# The pressure needed for a set mean nearest-neighbour distance of SiO2 (P6_3/mmc)

For SiO2 (P6_3/mmc), find the pressure that gives a mean nearest-neighbour distance of 1.618 Å, within 0.001 Å. Method PBE, program SIESTA 5.4.2. Only 0, 2, 4 and 6 GPa are available as settings.

At 0 GPa the result is 1.628 Å. Pressure usually brings the atoms closer together. With the value too high, this points to 2 GPa, which gives 1.620 Å.

The last step helped but fell short, so 6 GPa is next, giving 1.606 Å. Between 2 GPa and 6 GPa the target is crossed. Next 4 GPa, giving 1.613 Å. 2 GPa and 4 GPa are neighbouring settings, and the target of 1.618 Å falls between their results, yet neither result is within tolerance. The search ends without a match. The closest result is 1.620 Å, for 2 GPa. Linear interpolation puts the target at about 2.6 GPa.